Using the biaxial strain in the (001) plane to bring the in-plane stress of BaZrO3 (cubic perovskite) to a chosen value

We used SIESTA with AM05 to work out which biaxial strain in the (001) plane gave BaZrO3 (cubic perovskite) an in-plane stress of 8.57 GPa, allowing 1.00 GPa either way. Only the settings -3, -1.5, +1.5 and +3 % are admissible for the calculations.

At +1.5 %, the starting point, the calculation gave 4.93 GPa. Since more stretching needs more tensile stress, and our value was too low, we went to +3 % next. It came out at 9.17 GPa. So we had hit the target within the tolerance and stopped. For exactly 8.57 GPa, interpolating between the runs gave a setting of about +2.79 %.